# Which of the crystals of space group Pmm2 that contain platinum has the net spin moment per atom we want

Which of these 8 crystals of space group Pmm2 that contain platinum has a net spin moment per atom of 0.875 μB, within 0.030 μB? We'll check them one by one, using PBEsol in GPAW. Each candidate has a known density of states near the Fermi level from earlier calculations. They are listed below.

| candidate | DOS within 0.2 eV of the Fermi level (states/eV per atom) |
|---|---|
| Mn2FePd4Pt | 0.859 |
| CoCu2Pt2Rh | 1.162 |
| MnFePdPt | 0.873 |
| Mn2CoNi4Pt | 1.183 |
| Mn2FeNi4Pt | 1.198 |
| MnNi6Pt | 1.399 |
| CoNi2Pt | 1.328 |
| Co2Ni3Pd2Pt | 1.420 |

Earlier results on crystals of space group Pmm2 that contain platinum tell us something. Densities of states near the Fermi level and net spin moments per atom mostly move in opposite directions there. A higher density of states near the Fermi level points to a smaller net spin moment per atom. That guides the search.

First candidate: Mn2FePd4Pt. Result: 1.514 μB. The value is too high, so we move to a higher density of states near the Fermi level. We take Mn2CoNi4Pt (1.183 states/eV per atom) and get 1.094 μB. The straight line through the last two results hits the target near 1.352 states/eV per atom in density of states near the Fermi level. Of the crystals left, CoNi2Pt is nearest, with 1.328 states/eV per atom. It comes out at 0.878 μB. That is close enough to 0.875 μB. We are done after three runs.